The question is at which biaxial strain in the (0001) plane the band gap of AlInO3 (P6_3/mmc) comes to 2.231 eV to within 0.010 eV. It is answered by calculations with PBE in VASP 6.6.1. Before these calculations, all structures were relaxed with r2SCAN. The available settings are limited to -1.5, -0.75, 0, +0.75 and +1.5 %, and each run uses one of these.

The first run is made at +0.75 % and gives 2.305 eV. With the result above the target and only one point available, a probe at 0 % follows and yields 2.379 eV. The last two runs, joined by a straight line, place the target at about +1.50 %. At +1.5 %, the nearest setting available, the result is 2.231 eV. That lies within the tolerance, and no further runs are needed.